For CdTe (zinc blende), we search for the share of Cd replaced by Mg that yields a lattice parameter a of 6.493 Å within 0.003 Å, running PBEsol calculations in VASP 6.6.1. Only the settings 0, 25, 50, 75 and 100 % enter the calculations, so the answer must come from among them.

At 50 %, the first calculation yields 6.466 Å. The first value is too low, but the way up is not yet clear. A run at 25 % gives 6.479 Å.

The last step goes the right way but not far enough, so the next run moves further, to 0 %, and gives 6.493 Å. The value now falls within the tolerance, which ends the search after three runs.

For reference, the table below gives the full sequence of runs described so far.

```
share replaced (%)  a (Å)
50                  6.466
25                  6.479
0                   6.493
```